We search among 10 crystals that contain titanium for one with a formation energy of −1.752 eV/atom. A difference of 0.060 eV/atom is allowed. Each candidate is calculated in turn with BEEF-vdW in VASP. Below is the mean nearest-neighbour distance of each candidate, as found in earlier calculations.

| candidate | structure | mean nearest-neighbour distance (Å) |
|---|---|---|
| Ti3Pd2 | I4/mmm | 2.69 |
| Ti3Co2Cu | P4/mmm | 2.59 |
| TiNiO3 | R-3 | 1.92 |
| TiCu3 | Cu3Au type | 2.69 |
| TiAlWMo | P4mm | 2.73 |
| HfTiO | P2/m | 2.23 |
| Ti2FeCoSb2 | R3m | 2.56 |
| TiAl | P4/mmm | 2.82 |
| TiAl3 | Cu3Au type | 2.81 |
| TiNbSi4 | F222 | 2.55 |

Among crystals that contain titanium, a larger mean nearest-neighbour distance mostly goes with a higher formation energy. Earlier results show this. It guides our choice. The search begins with TiCu3, which gives 0.123 eV/atom. The result is too high. A crystal with a smaller mean nearest-neighbour distance should help. We choose HfTiO, at 2.23 Å, and get −1.736 eV/atom. The result is close enough to −1.752 eV/atom, and the search stops here.